To identify a crystal with a maximum zone-centre phonon frequency without LO shift of 545.2 cm⁻¹ (tolerance 20.0 cm⁻¹) among 11 crystals that contain zinc, candidates were calculated sequentially with PBEsol in VASP. Values of bulk modulus for each candidate, from earlier calculations, are listed below.

| candidate | structure | bulk modulus (GPa) |
|---|---|---|
| ZnTlF3 | cubic perovskite | 85.28 |
| Mg2Zn3SeS4 | R3m | 66.52 |
| HfZnCu2 | Heusler | 145.97 |
| MgZn3CdSe5 | Imm2 | 58.55 |
| MgZn2CdO4 | P3m1 | 126.31 |
| Ac2ZnHg | Heusler | 49.60 |
| CaZnO2 | R3m | 99.50 |
| MgZn5Te6 | P3m1 | 47.49 |
| HgZnTe2 | P3m1 | 44.54 |
| Zn3CdO4 | P3m1 | 129.42 |
| Zn4SiGeO8 | I-4 | 130.11 |

The selection uses a trend from earlier results for crystals that contain zinc: where the bulk modulus is higher, the maximum zone-centre phonon frequency without LO shift is mostly higher.

The search starts with HgZnTe2, which gives 172.1 cm⁻¹. Below target. Next is CaZnO2, with a higher bulk modulus (99.50 GPa). Result: 535.9 cm⁻¹. The crystal therefore matches the target, and no further candidates are needed.